Target: a density of 9.143 g/cm³ for TaSe2 (CdI2 type), with a tolerance of 0.010 g/cm³. The setting to vary is the biaxial strain in the (0001) plane, and the calculations use PBE+D3(BJ) in GPAW 26.7.0. The settings available for the runs are -2.25, -1.5, -0.75 and 0 %, and no others.

The search opens with a run at 0 %, which gives 8.953 g/cm³.

Our value is too low, and stretching a crystal usually lowers its density. The search therefore moves to -1.5 %, where we get 9.149 g/cm³.

The result matches the target within the tolerance, so we stop here.

The runs, interpolated, would give exactly 9.143 g/cm³ at about -1.454 %.